Among 14 crystals of space group C2/m, the workflow seeks one with an effective hole mass within 0.07 mₑ of 0.36 mₑ, calculating the effective hole mass with PBEsol in VASP for one candidate at a time. The minimum direct gap of every candidate is known from earlier calculations and is listed below.

```
candidate      minimum direct gap (eV)
Si3Ge2SnN8                        1.23
AlInS3                            1.01
PbGeO3                            1.46
Tl2CO3                            2.51
Ti3SiO8                           1.45
SiGe2SnO8                         1.83
HfSi2Ge4SnO16                     2.13
SrYbMg4Bi4                        0.44
Li2AlGaO4                         5.01
Zn3As2S2Cl8                       2.41
Y2ScGaN4                          1.27
Zr3SiO8                           2.48
Bi4BrNO4                          0.49
YScAlN3                           0.39
```

Earlier results for crystals of space group C2/m indicate that those with a larger minimum direct gap mostly have a larger effective hole mass, and the search uses this. First, Si3Ge2SnN8 is calculated. Its effective hole mass is 0.65 mₑ. This is too high, so the next candidate has a smaller minimum direct gap: AlInS3, with 1.01 eV. It gives 0.34 mₑ. This crystal is the one sought, and the search ends.